## Setting the volume per atom of LiAlO2 (R3m) by share of Al replaced by Ga

The goal is the share of Al replaced by Ga at which LiAlO2 (R3m) has a volume per atom of 10.711 Å³, to within 0.040 Å³. Each run uses MACE-MPA-0 in MACE 0.3.16. Calculations can be done for 0, 33.3, 66.7 and 100 % and for no other setting.

The first setting tried is 100 %. It yields 11.279 Å³. The value from the first run is too high. That run used an extreme setting, so every remaining setting lies on one side. We try 66.7 % next and get 10.987 Å³.

By a linear estimate, the target lies at about 35 %. The closest available setting is 33.3 %, and it gives 10.708 Å³. Close enough to the target of 10.711 Å³. The search ends after three runs.